# A target degree of spin polarisation near the Fermi level among crystals of space group P-4m2

Calculations with r2SCAN in VASP 6.6.1 are made, candidate by candidate, to find which of 11 crystals of space group P-4m2 reaches a degree of spin polarisation near the Fermi level of 51.09 % within 2.00 %. Structural relaxation had been carried out separately, with PBEsol, prior to these calculations.

The mean atomic mass is already known for each candidate and is listed below.

```
candidate	mean atomic mass (u)
Zr2FeBiTe2	117.08
KVCuN2	36.32
Co4Ni3Cu	59.42
CsVCuN2	55.08
Fe3Co2Ni3	57.69
TiMoS4	45.34
RbVCuN2	45.59
Mn2Co3Ni3	57.84
NaVCuN2	33.10
MnFeNi3Pd3	75.77
FeCoNi3Pt3	109.51
```

A trend is known from earlier results for crystals of space group P-4m2: a higher mean atomic mass mostly goes with a lower degree of spin polarisation near the Fermi level. It is applied here to guide the choice.

A value of 97.67 % is calculated for the first candidate, RbVCuN2.

With the result too high, FeCoNi3Pt3 is calculated next, as its mean atomic mass of 109.51 u is higher. The value obtained is 62.31 %.

As the last value lies above the target, Zr2FeBiTe2, with a higher mean atomic mass of 117.08 u, follows. It yields 10.10 %.

The search is closed without a match. A mean atomic mass between 109.51 u and 117.08 u is called for by the results and the search rule, but none of the untried candidates lies in that interval. The nearest value was found for FeCoNi3Pt3 (62.31 %).